Which of 12 crystals that contain nitrogen has a formation energy of -0.805 eV/atom, within 0.100 eV/atom? We calculate the formation energy one candidate at a time with LDA in CP2K 2026.2. The table below lists the volume per atom for every candidate, taken from earlier calculations.

| candidate | volume per atom (Å³) |
|---|---|
| ScN (rock salt) | 10.875 |
| InSbAsN (P3m1) | 22.080 |
| Al6As3P2N (P31m) | 18.940 |
| GaN (NiAs type) | 9.517 |
| YSc6N7 (R-3m) | 11.301 |
| ScInN2 (C2/m) | 11.630 |
| AlP2N3 (C2/m) | 11.699 |
| Sc2AlInN4 (P-4m2) | 13.198 |
| Al2PN (R3m) | 14.590 |
| Al2PN (P3m1) | 14.583 |
| YScIn2N4 (R-3m) | 12.354 |
| CdSe3N (C2/m) | 20.830 |

Since earlier results for crystals that contain nitrogen mostly pair a larger volume per atom with a higher formation energy, we choose candidates accordingly. Our first calculation, for ScInN2, yields -1.179 eV/atom. The value is too low, and Sc2AlInN4, having a larger volume per atom of 13.198 Å³, is therefore examined. It gives -1.419 eV/atom. The result for Sc2AlInN4 breaks the rule of thumb, a reminder that the volume per atom is not the only factor. The search continues. Since the value falls short, we try Al2PN (P3m1), whose volume per atom is larger at 14.583 Å³. It gives -0.859 eV/atom. The search ends here, since this crystal is the one that matches -0.805 eV/atom.